We want to know the share of S replaced by As for which the distance to the site's neighbours of MgS (wurtzite) comes to 2.54 Å within 0.01 Å. Calculations with PET-OMat-S, carried out in UPET, will tell us. For this task, the runs have been set up at 0, 2.78, 4.17 and 6.25 % and at no other settings.

We begin with a run at 4.17 %, which gives 2.52 Å. Because the result is too low and a single run says nothing about the direction, we add a run at 0 %. The result is 2.47 Å. A linear estimate from the last two runs puts the target at roughly 5.8 %. The nearest setting available is 6.25 %, which gives 2.54 Å. Since the value now falls within the tolerance, no further runs are needed, and the search finishes after three runs.